**Finding the strain along [0001] under uniaxial stress that gives GeC (P6_3mc) a chosen volume per atom**

Suppose we need the volume per atom of GeC (P6_3mc) to be 12.30 Å³, within 0.02 Å³. We find the strain along [0001] under uniaxial stress that achieves this by calculating with GFN1-xTB in tblite at one setting after another. Keep in mind that the search is limited to the settings -4.5, -3, -1.5 and 0 %, because runs can only be carried out at these.

At -3 %, the starting point, the calculation yields 12.18 Å³. The result so far is too low. Since stretching a crystal usually gives it more volume, the next setting should lie on the side that corrects this, so we ran 0 %, which gave 12.42 Å³. Assuming the result changes linearly through the last two runs, the target lies at about -1.5 %. Using the nearest possible setting, -1.5 %, we obtain 12.30 Å³. This result meets the target within the tolerance, so we stopped the search at this point.